**Finding the biaxial strain in the (100) plane that gives Si5GeN8 (I-4) a target density**

The target is a density of 3.847 g/cm³ for Si5GeN8 (I-4), within 0.004 g/cm³. We calculate with PET-MAD-S 1.6 in UPET 0.3.1 to locate the biaxial strain in the (100) plane that gives it. Runs are available at 0, +0.75, +1.5 and +2.25 % and at no other setting.

A first calculation at +1.5 % gives 3.875 g/cm³. With the value too high, the study turns to the side that the physics favours, because stretching a crystal usually lowers its density. It runs +2.25 % and obtains 3.848 g/cm³. With this the search reaches 3.847 g/cm³ within the tolerance and stops.